Which of 11 crystals of four elements has a minimum direct gap of 4.001 eV, within 0.100 eV? The minimum direct gap is computed one candidate at a time with G0W0@r2SCAN in VASP. All structures had been relaxed with r2SCAN before these runs.

For all candidates the mean atomic mass is known already:

| candidate | structure | mean atomic mass (u) |
|---|---|---|
| AlCu2BSe4 | I-4 | 60 |
| Ba2ZrTiO6 | Fm-3m | 51 |
| TaNbAg2O6 | R3 | 59 |
| K2TaNbO6 | P4/mmm | 45 |
| Sr2ZrTiO6 | P4/mmm | 41 |
| Al3Ga2As4P | Imm2 | 55 |
| BaHfAl2O6 | P4/mmm | 47 |
| Ca2TaAlO6 | Fm-3m | 38 |
| Ga6SbAsP4 | C222 | 62 |
| In6SbAsP4 | C222 | 84 |
| ZrHfPb2O6 | P4/mmm | 78 |

Earlier results for crystals of four elements show that a higher mean atomic mass mostly goes with a smaller minimum direct gap, which guides the choice here.

First up: Ga6SbAsP4, giving 1.629 eV.

Fell short. Next, Sr2ZrTiO6, whose mean atomic mass is lower at 41 u, gives 3.997 eV.

So this one matches 4.001 eV, and the search ends here.